I looked for the biaxial strain in the (110) plane at which the mean nearest-neighbour distance of Mg3CdO4 (Pm-3m) reaches 2.2094 Å, within 0.0020 Å, by calculating it with WC in SIESTA. Only -1, 0, +1 and +2 % can be used as settings.

I started at -1 %, which gives 2.1871 Å.

The value so far is too low. Since stretching a crystal usually moves its atoms apart, I moved to +1 %, which gave 2.2137 Å.

Because the results at -1 % and +1 % lie on either side of the target, I tried 0 % next. This gives 2.2092 Å.

This falls within the tolerance, which ends the search after three runs.

An interpolation between the runs places exactly 2.2094 Å at about +0.04 %.